Using PBE in VASP, we look for the biaxial strain in the (001) plane that brings the volume per atom of ZnSnO3 (P2/c) to 11.342 Å³, with a tolerance of 0.030 Å³. The available settings are limited to -3, -2, -1 and 0 %.

The first calculation is done at 0 %. It comes out at 11.709 Å³. Our current value is too high, and stretching a crystal usually gives it more volume. The search therefore moves to -1 %, which gives 11.566 Å³.

A linear estimate from the last two runs points to about -2.6 %. The nearest setting we can use is -3 %, and it gives 11.236 Å³. Drawing a straight line through the last two results, we expect the target near -2.4 %. We take the closest available setting, -2 %, and get 11.409 Å³. Neither -3 % nor -2 %, which are neighbours among the settings, gives a result within the tolerance, although the target of 11.342 Å³ lies between their results. The closest is -2 %, with 11.409 Å³. A straight line between the two points reaches the target at about -2.4 %.

For reference, here are all of these runs again, in the order they were carried out.

```
strain (%)  volume per atom (Å³)
0                         11.709
-1                        11.566
-3                        11.236
-2                        11.409
```